At which share of Al replaced by In does the maximum zone-centre vibration frequency of ScAl3O6 (R3) reach 653.29 cm⁻¹, within 5.00 cm⁻¹? PBEsol calculations in VASP 6.6.1 are used to find out. Runs are available only at 0, 33.3, 66.7 and 100 %.

A first calculation at 0 % yields 709.61 cm⁻¹. The first result, obtained at the outermost setting, exceeds the target. All remaining settings therefore lie in one direction, and the next run, with 66.7 %, gives 653.49 cm⁻¹. This meets the target of 653.29 cm⁻¹ within the allowed deviation. No further runs are needed.